## Finding the strain along [001] under uniaxial stress that gives Al3SbAs2 (I-4m2) the wanted mean nearest-neighbour distance

For Al3SbAs2 (I-4m2), the aim was to find the strain along [001] under uniaxial stress at which the mean nearest-neighbour distance reaches 2.5134 Å, to within 0.0005 Å. The calculations were made with r2SCAN in GPAW. Runs are possible only at the following settings: -1.5, -0.75, 0, +0.75 and +1.5 %.

I began at 0 %, which gave 2.5101 Å. With the result too low, I relied on the fact that stretching a crystal usually moves its atoms apart. That points towards +1.5 %, which gave 2.5147 Å. Drawing a straight line through the last two results, one arrives at about +1.08 %. The closest setting available is +0.75 %, and it gave 2.5123 Å. I was not able to find a setting that reaches the target. The results for +0.75 % and +1.5 %, which are adjacent among the available settings, bracket 2.5134 Å without either being within the tolerance. The closest result is that of +0.75 %, 2.5123 Å. On a straight line between the two, the target would be reached at about +1.09 %.